Finding a crystal with the wanted electron affinity among films that contain gallium

Among 10 films that contain gallium, we look for one with an electron affinity of 3.50 eV, to within 0.02 eV. Each candidate is calculated in turn, with PBE0@PBE in GPAW. Before these calculations, the crystal structures were relaxed with a different method, PBE. We start from known values. Earlier calculations give the following band gaps:

```
candidate            crystal structure                     film  band gap (eV)
Al5GaN6(10-10)                    P31m                   14.1 Å            4.9
GaAlSb2(11-20)                    P3m1                    4.4 Å            2.7
AlGaInAs3(010)                    Imm2                    8.3 Å            2.4
AlGa2P3(010)                      Imm2                   17.5 Å            2.5
AlGaInN3(11-20)                   P3m1                    9.9 Å            2.6
GaInN2(110)                      I-42d                    3.4 Å            3.1
GaAlP2(11-20)                     P3m1                    3.9 Å            3.6
Al5Ga5Sb4As6(11-20)                  –  10 Å, Sb at the surface            1.6
GaAlN2(010)                         Cm                    4.8 Å            3.5
AlGa2As3(100)                     Imm2                   10.2 Å            2.2
```

The choice is guided by earlier results for films that contain gallium, in which those with a larger band gap mostly have a smaller electron affinity.

The first candidate, GaAlSb2(11-20), comes out at 3.21 eV. The value is too low. Going to a smaller band gap, the next candidate is AlGa2As3(100) at 2.2 eV, giving 3.60 eV. A linear estimate from the last two results points to a band gap of roughly 2.3 eV. The closest remaining candidate is AlGaInAs3(010), at 2.4 eV, which gives 3.37 eV. Let's close this search. Our rule and the runs so far tell us the right crystal should sit between 2.2 eV and 2.4 eV in band gap. There is no remaining candidate in that interval. Of everything we computed, AlGa2As3(100) came closest, with 3.60 eV.